## Which of the crystals that contain boron has the wanted minimum direct gap

The goal is to find, among 16 crystals that contain boron, a crystal whose minimum direct gap is 8.2 eV to within 0.2 eV. The minimum direct gap was computed with LDA (VWN) in FLEUR, candidate by candidate. For the geometries, I used structures that had already been relaxed with PBEsol, a different method.

These are the candidates, along with their mean atomic mass, which is already known:

| candidate | structure | mean atomic mass (u) |
|---|---|---|
| GaBPN | P3m1 | 31 |
| MgTiB2O6 | R-3 | 19 |
| BN | wurtzite | 12 |
| BP | wurtzite | 21 |
| AlB2Sb3 | Imm2 | 69 |
| InBN2 | I-42d | 38 |
| AlBP2 | P-4m2 | 25 |
| AlBN2 | R-3m | 16 |
| YBO3 | cubic perovskite | 30 |
| AlBP2 | P3m1 | 25 |
| MgHfB2O6 | R-3 | 32 |
| AlBPN | R3m | 21 |
| LiBC | P6_3/mmc | 10 |
| GaBP2 | P3m1 | 36 |
| InBN2 | R3m | 38 |
| AlBAs2 | P-4m2 | 47 |

Among crystals that contain boron, the earlier data show mean atomic mass and minimum direct gap mostly moving in opposite directions: a higher mean atomic mass usually means a smaller minimum direct gap. The choice of candidates follows that.

The first calculation is for InBN2 (I-42d). It gives 1.9 eV. Since the result is below the target, I picked a crystal with a lower mean atomic mass, BN with 12 u, and got 8.2 eV. This crystal fits 8.2 eV, which means the search is over after two runs.